Adjusting the pressure to reach a set lattice parameter c in Al2AgSn2Sb (P-6m2)

The aim was to find the pressure for which Al2AgSn2Sb (P-6m2) has a lattice parameter c of 6.374 Å, to a tolerance of 0.010 Å. Calculations were carried out with PBE in VASP. Runs are available at 0, 1.5, 3 and 6 GPa and at no other settings.

We began at 0 GPa, which yielded 6.438 Å. The next setting, 1.5 GPa, was selected on physical grounds: the value so far was too high, and pressure usually shortens the lattice parameters. This run gave 6.372 Å. With this value inside the tolerance, the search was concluded. Interpolating the results, a value of exactly 6.374 Å would be expected at approximately 1.45 GPa.